Finding the strain along [100] under uniaxial stress that gives Cs2SnPbBr6 (P4/mmm) a target volume per atom

At which strain along [100] under uniaxial stress does the volume per atom of Cs2SnPbBr6 (P4/mmm) reach 43.1 Å³, within 0.1 Å³? We answer this with a series of PBE calculations in GPAW 26.7.0. Only the settings 0, +1.2, +2.4 and +3.6 % were available for the calculations, and any answer must be drawn from them.

Starting at +1.2 %, the calculation returns 42.6 Å³. The value so far was too low. Because stretching a crystal usually gives it more volume, the next run used +2.4 %, which gave 43.0 Å³. The result falls within the tolerance, which ends the search after two runs.